Which of 11 films with (100) faces has a net spin moment per atom of 0.616 μB, within 0.070 μB? The net spin moment per atom is calculated for one candidate at a time with PBEsol in the unnamed plane-wave code.

Each candidate's density of states near the Fermi level is known from earlier calculations. The values are:

```
candidate          crystal structure                     film  DOS within 0.2 eV of the Fermi level (states/eV per atom)
ThMn2Ge2(100)                 I4/mmm                    6.0 Å                                                      0.965
MnFe5(100)                      C2/m                   13.6 Å                                                      1.138
Ti2Nb2SeO7(100)                    –  13 Å, Se at the surface                                                      0.497
Fe2Ni(100)                      C2/m                   18.4 Å                                                      0.955
TiAl2Cu3(100)                      –  11 Å, Ti at the surface                                                      0.528
Co2Si(100)                      Pnma                    9.6 Å                                                      1.061
Fe4Ni(100)                      C2/m                   11.5 Å                                                      1.126
YMnAl(100)                    P4/nmm                    8.4 Å                                                      0.886
Mg3Fe3Br2F10(100)                  –  10 Å, Br at the surface                                                      0.577
Fe2B(100)                     I4/mcm                    5.0 Å                                                      0.975
CoRh(100)                       C2/m                    4.2 Å                                                      1.145
```

The choice is guided by earlier results for films with (100) faces. In these, the crystals with a higher density of states near the Fermi level mostly also have a larger net spin moment per atom.

The first candidate is ThMn2Ge2(100). Its net spin moment per atom comes out as 0.857 μB. The value exceeds the target, so a crystal with a lower density of states near the Fermi level comes next. For Fe2Ni(100), with 0.955 states/eV per atom, the result is 1.861 μB. Against the expected tendency, Fe2Ni(100) moved the result away from the target. The density of states near the Fermi level alone does not determine the outcome. The search goes on. To lower the result, we choose a lower density of states near the Fermi level. The candidate TiAl2Cu3(100) (0.528 states/eV per atom) gives 0.228 μB. Linear estimate: a density of states near the Fermi level of about 0.629 states/eV per atom. Nearest candidate left: Mg3Fe3Br2F10(100), with 0.577 states/eV per atom. Result: 0.645 μB. The value is within the tolerance. This crystal is therefore the one sought, and the search ends after four runs.